This search asks at which biaxial strain in the (0001) plane the mean nearest-neighbour distance of Na2TaNbO6 (R3) reaches 2.008 Å, within 0.002 Å. PBEsol calculations in VASP 6.6.1 answer it. The data set contains runs at -1, 0, +1 and +2 % only.

The search begins at 0 %, which gives 2.020 Å. So far the result is too high. Because stretching a crystal usually moves its atoms apart, the next run uses -1 % and obtains 2.007 Å. This lies within the tolerance, so the search stops.